Here we search for the pressure that gives Li2O (antifluorite) a Poisson's ratio of 0.208, within 0.002. Each run is a calculation with PBEsol in Quantum ESPRESSO. One practical point before we go on: calculations can be done only at 0, 2.5, 5 and 10 GPa.

For a start, we try 2.5 GPa, which gives 0.179. Too low. To see which way the value moves, we need a second run, this time at 0 GPa. It gives 0.168. If we draw a straight line through the last two results, it hits the target at about 9.1 GPa. We run the nearest available setting, 10 GPa, and get 0.209. We have hit the target of 0.208 closely enough, so no more runs are needed. In total the search took three runs.